# The ionisation energy of films with (001) faces and the search for a wanted value

This section searches 8 films with (001) faces for one with an ionisation energy of 5.5 eV, to within 0.2 eV. Candidates are calculated one at a time with HSE06 in the unnamed code. The mean nearest-neighbour distance of each candidate, known from earlier calculations, is listed in the table below.

```
candidate      crystal structure    film  mean nearest-neighbour distance (Å)
Nb2Cu3O8(001)                P-1  11.5 Å                               1.8743
LaAs2(001)                P2_1/c  10.2 Å                               2.6677
ZnMoO4(001)                 P2/c   7.3 Å                               1.7980
Sr2NF(001)                 Fd-3m   5.3 Å                               2.4825
SrGeF6(001)                Fm-3m  12.6 Å                               1.8673
Ba2SrS3(001)                Immm  13.2 Å                               3.0327
Sr3SiO(001)                 Pnma   3.5 Å                               2.5692
Mg4VO5(001)                 I4/m   4.2 Å                               2.0826
```

Among films with (001) faces, earlier results show that those with a larger mean nearest-neighbour distance mostly have a lower ionisation energy. This trend guided the choice of candidates.

For Mg4VO5(001), the first candidate, the ionisation energy is 3.0 eV. Since the result lies below the target, the next candidate should have a smaller mean nearest-neighbour distance. This is SrGeF6(001), with 1.8673 Å, and its calculation gives 10.4 eV. A straight line through the last two results puts the target at a mean nearest-neighbour distance of about 2.0099 Å. Of the remaining candidates, Nb2Cu3O8(001) comes nearest, with 1.8743 Å, and it gives 8.7 eV. The search therefore ends here. Following the guiding rule and the values computed so far, a mean nearest-neighbour distance between 1.8743 Å and 2.0826 Å would be expected for the crystal sought, although no untried candidate falls between these two values. The nearest result, against a target of 5.5 eV, was 3.0 eV for Mg4VO5(001).